Task: find the strain along [010] under uniaxial stress at which the density of Si2Ge3Sn (Imm2) reaches 4.915 g/cm³, within 0.005 g/cm³. Calculations with LDA in CP2K answer this. Runs are possible only at -3, -2, -1 and 0 %.

Run one: 0 %, giving 4.822 g/cm³. Because stretching a crystal usually lowers its density, a value that is too low calls for a move toward -2 %. There the result is 4.882 g/cm³. From the last two runs, a linear estimate gives roughly -3.1 %. -3 % is the nearest setting on offer, and it yields 4.913 g/cm³. Close enough to 4.915 g/cm³. The search stops after three runs.